### Ti2SiGe (C2/m): the biaxial strain in the (001) plane needed for a target volume per atom

For Ti2SiGe (C2/m), the biaxial strain in the (001) plane is sought that brings the volume per atom to 15.81 Å³, within 0.02 Å³, using PBE calculations in CP2K 2026.2. Calculations are available only at -1, 0, +1 and +2 %.

At 0 %, the first run yields 15.65 Å³. It is known that stretching a crystal usually gives it more volume. The value so far is too low, so the search continues with +1 %, which yields 15.81 Å³. The value falls within the tolerance, and no further runs are needed.